### A crystal with the wanted band gap among crystals that contain oxygen

Target: a band gap of 3.16 eV, within 0.20 eV, for one of 9 crystals that contain oxygen. Calculations are done one at a time with PBE in VASP. Known formation energy values for the candidates, from earlier calculations:

\begin{tabular}{lrr}
\hline
candidate & structure & formation energy (eV/atom) \\
\hline
TaNiO4 & Cmmm & -1.87 \\
Sc2Si2O7 & C2/m & -3.17 \\
Sc2TaNbO8 & Cm & -3.04 \\
LaYO3 & P2\_1/m & -3.48 \\
MnHgPb2O4 & P4/mmm & -1.11 \\
NaLiAl2O4 & Pc & -2.65 \\
NbInO4 & P2\_1/c & -2.12 \\
MgW2P2O10 & P1 & -2.03 \\
Sr2TiSnO6 & P4/mbm & -2.68 \\
\hline
\end{tabular}

For crystals that contain oxygen, earlier results link a higher formation energy with a smaller band gap in most cases. Candidates are picked with this in mind.

For Sr2TiSnO6, taken first, the band gap is 1.96 eV. The result lies below the target. The next candidate therefore has a lower formation energy: Sc2Si2O7, at −3.17 eV/atom, which gives 4.29 eV. On a linear estimate, the required formation energy is about −2.93 eV/atom. The nearest remaining crystal, Sc2TaNbO8 with −3.04 eV/atom, gives 3.09 eV. This crystal fits the target, and the search ends after three runs.